**A search over biaxial strain in the (001) plane for a chosen density of Sc2Si2O7 (C2/m)**

For Sc2Si2O7 (C2/m), the question was at which biaxial strain in the (001) plane its density would equal 3.38 g/cm³, to within 0.01 g/cm³. Runs with rigid-ion Morse in LAMMPS 22 Jul 2025 were made to answer it. Only the settings -3, -2, -1 and 0 % were available for the runs.

The first run, at -3 %, gave 3.45 g/cm³. The result up to this point had been too high. As stretching a crystal usually lowers its density, -1 % lay on the side that should correct this, and it gave 3.38 g/cm³. Since this fell within the tolerance, the search stopped after two runs.